Which of 14 crystals that contain silver has a maximum zone-centre phonon frequency without LO shift of 698 cm⁻¹, within 20 cm⁻¹? The maximum zone-centre phonon frequency without LO shift is calculated with MACE-MPA-0 in MACE, one candidate at a time. Known mean nearest-neighbour distance of the candidates, from earlier calculations, is listed below.

```
candidate             mean nearest-neighbour distance (Å)
Al2CuAgS4 (I-4)                                     2.322
Co3Ag3Sn2 (R3m)                                     2.623
CoNi3Ag4 (R3m)                                      2.657
TaNbAg2O6 (C2)                                      2.014
AlNiCuAg (P4mm)                                     2.536
CdAg2Sn (P3m1)                                      2.954
Li4ZnAg2Sn (R3m)                                    2.753
MnAg7As4 (P-42m)                                    2.584
Mn3Al5Ag2 (P4/mmm)                                  2.664
Al3Cu2AgO6 (C2/m)                                   1.912
Cu7Ag2Sn3 (P3m1)                                    2.654
LiAgPtSn (F-43m)                                    2.817
Ni3Ag2Au (P-3m1)                                    2.646
Na12In2CuAgO8 (Amm2)                                2.183
```

Guide for crystals that contain silver, from earlier results: a larger mean nearest-neighbour distance mostly comes with a lower maximum zone-centre phonon frequency without LO shift. The first candidate is CoNi3Ag4. Its maximum zone-centre phonon frequency without LO shift comes out at 246 cm⁻¹. Too low, so next is Al3Cu2AgO6, with its smaller mean nearest-neighbour distance (1.912 Å). It comes out at 699 cm⁻¹. That matches the target of 698 cm⁻¹, so this is the crystal sought. The search ends after two runs.